# Finding a crystal with a wanted volume per atom among crystals of two elements

The task is to find which of 12 crystals of two elements comes to a volume per atom of 21.56 Å³, allowing 0.70 Å³. The candidates are calculated with MS2 in VASP, one at a time. The mean atomic mass of each candidate is already known and is listed in the table below.

| candidate | structure | mean atomic mass (u) |
|---|---|---|
| InP | rock salt | 72.9 |
| GaAs | wurtzite | 72.3 |
| InPd | CsCl type | 110.6 |
| CuPd | R-3m | 85.0 |
| MnZn | WC type | 60.2 |
| MoSe2 | P6_3/mmc | 84.6 |
| CuO | CsCl type | 39.8 |
| CdTe | zinc blende | 120.0 |
| BP | zinc blende | 20.9 |
| InTe | rock salt | 121.2 |
| PbSe | CsCl type | 143.1 |
| BAs | zinc blende | 42.9 |

The choice of candidates was guided by a trend seen in earlier results for crystals of two elements: those with a higher mean atomic mass mostly have a larger volume per atom.

The search starts with BAs, which gives 13.63 Å³. Since the result is below the target, a crystal with a higher mean atomic mass is chosen next. This is MoSe2, whose mean atomic mass is 84.6 u, and it gives 21.62 Å³. This matches the target of 21.56 Å³ within the tolerance, so the search among the crystals ends here.